The question addressed here is which of 11 crystals with the antifluorite structure has a shear modulus of 28 GPa, within 1 GPa. The shear modulus is calculated with SevenNet-0 in SevenNet 0.13.0 for one candidate at a time.

Previous calculations supply the volume per atom of all candidates considered here, which are listed in the following table.

| candidate | volume per atom (Å³) |
|---|---|
| In2Cd | 28.43 |
| Pd2Si | 15.79 |
| In2Au | 24.95 |
| Al2Pt | 17.54 |
| Ga2Au | 19.97 |
| Cu2Ge | 15.16 |
| Co2P | 11.53 |
| K2O | 22.57 |
| Hf2Co | 19.75 |
| Be2Ge | 13.44 |
| Mg2Ge | 22.03 |

Previous results for crystals with the antifluorite structure suggest an opposing trend: where the volume per atom is larger, the shear modulus is mostly lower, and the search draws on this.

The search opens with K2O, for which the shear modulus comes to 15 GPa. Because the value is below the target, Al2Pt is tried next, since its volume per atom of 17.54 Å³ is smaller. It returns 28 GPa. This time the result, 28 GPa for Al2Pt, meets the target, and two runs were needed in all.